## Matching an ionisation energy within sheets that contain hafnium

We search 9 sheets that contain hafnium for an ionisation energy of 5.536 eV within 0.040 eV, running PBEsol in GPAW for one candidate after another. Structure relaxation was done earlier, with PBE+D3(BJ).

The band gap of each candidate is known from earlier calculations:

| candidate | form | band gap (eV) |
|---|---|---|
| ZrHfS4 | 2 layers | 0.93 |
| HfPtS4 | 3 layers | 0.74 |
| HfS2 | 3 layers | 0.99 |
| HfSnS4 | 2 layers | 0.23 |
| Hf3Se2S4 | 2 layers | 0.66 |
| HfSeS | parallel, S over S | 0.50 |
| LiHf2CuSe5 | 2 layers | 0.25 |
| ZrHf2Se6 | 3 layers | 0.16 |
| HfS3 | single layer | 0.93 |

Among sheets that contain hafnium, a larger band gap has mostly gone with a higher ionisation energy in earlier results. The search uses this to pick candidates. The first candidate is LiHf2CuSe5, with an ionisation energy of 4.600 eV. That is too low, so a crystal with a larger band gap comes next: HfPtS4, with a band gap of 0.74 eV. It gives 6.029 eV. From a linear estimate, the target lies at a band gap of about 0.57 eV. Among the candidates left, HfSeS is closest with 0.50 eV, giving 5.716 eV. Status: no hit. The results collected so far and the search rule narrow the band gap of the wanted crystal to between 0.25 eV and 0.50 eV. None of the candidates not yet run lies inside this window. The closest value was 5.716 eV, for HfSeS.